The search is for one of 14 crystals of three elements with a mean nearest-neighbour distance of 2.0789 Å, give or take 0.0400 Å. Each candidate is calculated in turn with PBEsol in VASP.

What we already know is the mean atomic mass of each crystal:

| candidate | structure | mean atomic mass (u) |
|---|---|---|
| Si2GeC2 | Cm | 30.6 |
| Hg3PbS4 | Pm-3m | 117.2 |
| Al2Cu3Ag | P3m1 | 58.7 |
| Al2CoIr | Pmma | 76.3 |
| Ti2CN | Pmm2 | 30.4 |
| MnSn2O4 | I4/mmm | 50.9 |
| TiWO5 | Pm | 44.5 |
| BaInAg2 | R-3m | 117.0 |
| Al2SiO5 | Pnnm | 20.3 |
| Ge6TeS5 | Cm | 60.3 |
| Ta3NiC4 | Immm | 81.2 |
| WMoO6 | Pmma | 47.0 |
| SrIF | P6_3/mmc | 77.8 |
| NiCu2Ag | I-4m2 | 73.4 |

For crystals of three elements, earlier results show that mean atomic mass and mean nearest-neighbour distance tend to rise together: a higher mean atomic mass mostly means a larger mean nearest-neighbour distance. We use this to pick the next candidate.

Our first calculation, for Al2CoIr, gives 2.4971 Å.

That is too high, so the next pick has a lower mean atomic mass: WMoO6, at 47.0 u. It gives 1.8192 Å.

A straight line through the last two results puts the target at a mean atomic mass of about 58.2 u. Of the crystals left, Al2Cu3Ag comes closest, at 58.7 u, and it gives 2.5780 Å.

The last two results, joined by a straight line, reach the target at a mean atomic mass of about 51.0 u. Among the remaining crystals, MnSn2O4 is nearest with 50.9 u, giving 2.0524 Å.

This crystal fits the target of 2.0789 Å, and the search ends here.